### Which of the crystals that contain selenium has the wanted band gap?

We have 12 crystals that contain selenium. We look for one with a band gap of 1.651 eV, within 0.080 eV. Each candidate is calculated separately with HSE06, using VASP. The atomic positions and cells had already been relaxed with PBE. The table lists the known mean atomic mass of each candidate.

```
candidate,structure,mean atomic mass (u)
Sc2GeTe3Se,Imm2,89.19
Na2Se,P6_3/mmc,41.65
MgCdSeS,Pmm2,61.94
Ge2Sn4Te5Se,P3m1,111.42
GeSe2,I-42d,76.86
SnSe,NiAs type,98.84
LiHf2CuSe5,Cmcm,91.37
NaLiTiCu2Se4,P-42m,57.86
Mg3HgSeS3,P3m1,56.08
Mg2SeS,P4/mmm,39.91
Cd3SeS2,P3m1,80.05
ZrSnSe2S2,C2,72.00
```

What do earlier results tell us? For crystals that contain selenium, the band gap is mostly smaller when the mean atomic mass is higher. We pick candidates with this in mind.

Start with NaLiTiCu2Se4. Its band gap is 2.292 eV. The value is above the target. The next candidate should have a higher mean atomic mass. We take ZrSnSe2S2, whose mean atomic mass is 72.00 u. The result is 1.933 eV. Draw a straight line through the last two points. It meets the target near a mean atomic mass of 83.11 u. The closest remaining candidate is Cd3SeS2 (80.05 u). The result is 1.657 eV. This matches the target of 1.651 eV, so this crystal is the answer.